Goal: among 14 crystals that contain magnesium, find one with a volume per atom of 13.5 Å³ (tolerance 0.9 Å³). Each candidate is calculated separately in VASP at the TPSS level.

Listed below is the mean atomic mass of every candidate, known in advance.

| candidate | structure | mean atomic mass (u) |
|---|---|---|
| Mg2TeS | P4/mmm | 52.1 |
| MgZrO3 | cubic perovskite | 32.7 |
| MgZn2Se3 | P3m1 | 65.3 |
| Mg2SeS | P3m1 | 39.9 |
| MgBe2N2 | P-3m1 | 14.1 |
| MgHgTeSe | R3m | 107.9 |
| MgO | wurtzite | 20.2 |
| Mg3SeS2 | I4/mmm | 36.0 |
| MgF2 | rutile | 20.8 |
| Mg2GeO4 | spinel | 26.5 |
| MgPb3 | Cu3Au type | 161.5 |
| SrMg2Bi2 | P-3m1 | 110.8 |
| Mg2Pb | antifluorite | 85.3 |
| MgCuSn | half-Heusler | 68.9 |

Earlier results for crystals that contain magnesium show that those with a higher mean atomic mass mostly have a larger volume per atom. This guides the choice. First candidate: MgZn2Se3, with a volume per atom of 24.3 Å³. The result is above target. Next comes MgBe2N2, whose mean atomic mass is lower at 14.1 u, and it gives 7.7 Å³. Drawing a straight line through the two latest points gives a mean atomic mass of roughly 32.0 u. MgZrO3, with 32.7 u, is nearest and yields 13.8 Å³. Close enough to 13.5 Å³, so this crystal is the answer. Stopped after three runs.